Finding the pressure that gives Cd2SeS (P3m1) the wanted volume per atom

At which pressure does the volume per atom of Cd2SeS (P3m1) come to 25.80 Å³, within 0.04 Å³? We answer this with Stillinger-Weber calculations in LAMMPS. Calculations are only available at the following settings: 0, 0.5, 1, 1.5 and 2 GPa.

The first run, at 0 GPa, gives 26.23 Å³.

With the value too high at this point, the physics helps: pressure lowers the volume per atom. Following that, the next setting is 1 GPa, which gave 25.79 Å³. That is within the tolerance, so the search stops here.